Which of the films with (100) faces that contain arsenic has the wanted electron affinity

We look for a crystal with an electron affinity of 4.4 eV, allowing 0.1 eV. There are 9 candidates, all films with (100) faces that contain arsenic. The calculations use PBE0@PBE in GPAW, one candidate at a time. Before these calculations, the structures were relaxed with PBEsol. Earlier calculations give the band gap of each candidate. The table lists them.

```json
[
  {"candidate": "AlIn4As3P2(100)", "crystal structure": "C2", "film": "18.7 Å", "band gap (eV)": 2.1},
  {"candidate": "Al3In2As5(100)", "crystal structure": "Imm2", "film": "6.2 Å", "band gap (eV)": 1.6},
  {"candidate": "Ga3In2As5(100)", "crystal structure": "C2", "film": "18.5 Å", "band gap (eV)": 2.0},
  {"candidate": "GaIn2AsP2(100)", "crystal structure": "Imm2", "film": "8.2 Å", "band gap (eV)": 2.5},
  {"candidate": "Al2InAsP2(100)", "crystal structure": "Imm2", "film": "4.0 Å", "band gap (eV)": 3.4},
  {"candidate": "Ga5SbAs4(100)", "crystal structure": "Imm2", "film": "4.1 Å", "band gap (eV)": 2.7},
  {"candidate": "Ga3SbAs2(100)", "crystal structure": "Imm2", "film": "8.3 Å", "band gap (eV)": 2.1},
  {"candidate": "Si2Ge2AsN3O2(100)", "crystal structure": "–", "film": "10 Å, As at the surface", "band gap (eV)": 3.1},
  {"candidate": "RbAsC2N2(100)", "crystal structure": "–", "film": "9 Å, As at the surface", "band gap (eV)": 3.9}
]
```

We choose by band gap. For films with (100) faces that contain arsenic, a larger band gap has mostly gone with a smaller electron affinity. The calculation for Si2Ge2AsN3O2(100) comes first. It gives an electron affinity of 3.2 eV. This is too low, so we need a smaller band gap. AlIn4As3P2(100) has 2.1 eV. Its result is 2.9 eV. The result for AlIn4As3P2(100) moved away from the target. This goes against the rule of thumb. So the band gap is not all that counts. The search goes on. Since the result is below the target, the next candidate has a smaller band gap. The choice is Al3In2As5(100) (1.6 eV), which gives 4.4 eV. So this is the crystal we wanted. It meets 4.4 eV.